Using PBEsol in VASP, runs on KNa2Sb (Heusler) are made at several values of pressure until the isotopically pure lattice thermal conductivity at 300 K comes to 2.74 W/(m K), within 0.20 W/(m K). No settings other than 0, 1.5, 3 and 6 GPa could be computed in this series.

The series began at 0 GPa, with a result of 1.16 W/(m K). Because the first run was made at the extreme setting and its result was too low, the search can proceed in one direction only. The run at 1.5 GPa followed and gave 2.01 W/(m K). A straight line through the last two runs reaches the target at about 2.8 GPa. The nearest available setting, 3 GPa, gave 2.86 W/(m K). The result agrees with the target of 2.74 W/(m K) within the tolerance, so no further runs are needed. The search took three runs.